This section determines, by PBEsol calculations in VASP, the strain along [0001] under uniaxial stress that brings the volume per atom of MgFeO3 (R-3) to 9.50 Å³ with a tolerance of 0.01 Å³. Calculations can be run only at the following settings: -2, -1, 0, +1 and +2 %.

The first run, at 0 %, gives 9.40 Å³.

It is known that stretching a crystal usually gives it more volume. With the present value too low, the search therefore moves to +1 %, which returns 9.45 Å³.

A straight line through the last two runs reaches the target at about +2.0 %. The nearest available setting is +2 %, which gives 9.50 Å³.

The target is reached to within tolerance, and the search ends.

A summary of the runs, in the order in which they were undertaken, is given in the following table.

| strain (%) | volume per atom (Å³) |
|---|---|
| 0 | 9.40 |
| 1 | 9.45 |
| 2 | 9.50 |